The target is a minimum direct gap of 3.607 eV ± 0.080 eV. Among 10 crystals that contain arsenic, candidates are calculated one by one using evGW0@PBEsol (VASP). All structures had been relaxed with r2SCAN prior to these calculations.

Prior values of mean atomic mass for every candidate are given in the table below.

| candidate | structure | mean atomic mass (u) |
|---|---|---|
| AlGa2As2P | Imm2 | 58 |
| GaAl3As4 | P-43m | 56 |
| Ga2BAs2P | Imm2 | 55 |
| B3AsP2 | P3m1 | 28 |
| Ga7As3P4 | R3m | 60 |
| B3Sb2As | P3m1 | 58 |
| AlGa3As3P | Pmm2 | 61 |
| Ga2InAs2P | Imm2 | 73 |
| B5As4P | R3m | 38 |
| B5SbAs4 | R3m | 48 |

Candidates are ordered using a trend found earlier for crystals that contain arsenic, in which a higher mean atomic mass mostly goes with a smaller minimum direct gap. The first calculation, for AlGa3As3P, yields 1.919 eV. The result is too low. Next is a crystal with a lower mean atomic mass: B3AsP2, with 28 u. It gives 3.587 eV. As this result lies within tolerance of the target value, this crystal is the one sought.